For WS2 (P6_3/mmc), the biaxial strain in the (0001) plane giving a band gap of 1.198 eV within 0.020 eV is sought through r2SCAN+rVV10 calculations in the unnamed plane-wave code. The accessible settings are limited to -1.5, 0, +1.5 and +3 %.

Initially, at 0 %, the value is 1.130 eV. This is too low, and one run does not indicate the direction, so a second run at +3 % follows. It gives 0.642 eV.

Going back the other way to -1.5 % gives 1.188 eV. Agreement with the target of 1.198 eV is within the tolerance, which concludes the search after three runs.